The task is to find, among 10 crystals of three elements, the one with a Young's modulus of 77.49 GPa within 3.00 GPa. Calculations with PET-OMat-S+D3(BJ) in UPET 0.3.1 treat the candidates one by one.

The table below lists the mean nearest-neighbour distance for each candidate, taken from earlier calculations.

```json
[
  {"candidate": "Cd8Te7Se", "structure": "Pmm2", "mean nearest-neighbour distance (Å)": 2.780},
  {"candidate": "Sb2Te2S", "structure": "R3m", "mean nearest-neighbour distance (Å)": 2.897},
  {"candidate": "GaInS2", "structure": "P-3m1", "mean nearest-neighbour distance (Å)": 2.446},
  {"candidate": "SrCaH4", "structure": "P4/mmm", "mean nearest-neighbour distance (Å)": 2.391},
  {"candidate": "MnCdTe2", "structure": "Cm", "mean nearest-neighbour distance (Å)": 2.727},
  {"candidate": "Bi3Te2Se", "structure": "P3m1", "mean nearest-neighbour distance (Å)": 3.032},
  {"candidate": "YCuSe2", "structure": "P2_1/c", "mean nearest-neighbour distance (Å)": 2.519},
  {"candidate": "Ga3InN4", "structure": "P-4m2", "mean nearest-neighbour distance (Å)": 1.988},
  {"candidate": "GaAgBr4", "structure": "C2/m", "mean nearest-neighbour distance (Å)": 2.589},
  {"candidate": "Be2PI", "structure": "P3m1", "mean nearest-neighbour distance (Å)": 2.177}
]
```

Earlier results for crystals of three elements show that those with a larger mean nearest-neighbour distance mostly have a lower Young's modulus. This guides the choice of candidates.

The first result, for GaAgBr4, is 23.85 GPa. Since the value lies below the target, the search picks SrCaH4, whose mean nearest-neighbour distance of 2.391 Å is smaller. It gives 76.98 GPa. This crystal meets the target of 77.49 GPa, so no further candidate follows.